# Crystals that contain barium: screening for a target formation energy

Of 13 crystals that contain barium, the one whose formation energy equals −2.6929 eV/atom to within 0.0900 eV/atom is to be identified. Calculations are done singly, with r2SCAN using VASP 6.6.1.

The candidates and their volume per atom, as obtained in earlier calculations, are as follows.

```
candidate    structure  volume per atom (Å³)
KBaZrNbO6        F-43m                  13.9
BaSrZrSnO6         I-4                  14.1
Ba2HfNbO6        Fm-3m                  14.1
Ba2Pd4Bi3As       I4mm                  26.6
BaPdS2O           Cmcm                  20.3
BaZrPI             R3m                  29.5
BaSrTiNbO6        Pmmm                  13.0
BaSrZrTiO6        Pmm2                  13.6
Ba2LaSbO6        Fm-3m                  16.2
BaCaZr2O6         Amm2                  14.5
Ba2NiWO6         Fm-3m                  13.2
Ba2LaCu3O7        Pmmm                  13.8
Ba2SrTi3O9       P-3m1                  12.5
```

The choice is guided by a trend seen in earlier results for crystals that contain barium: where the volume per atom is larger, the formation energy is mostly higher as well. Starting with Ba2LaCu3O7, the result was −2.0648 eV/atom. As the value is too high, the search moved to a smaller volume per atom, choosing Ba2SrTi3O9 (12.5 Å³). The calculation gave −3.4614 eV/atom. Drawing a straight line through the previous two results pointed to a volume per atom of about 13.2 Å³. Among those left, Ba2NiWO6 (13.2 Å³) was closest. Its result was −2.6506 eV/atom. This identifies the crystal in question, and no further candidates were examined.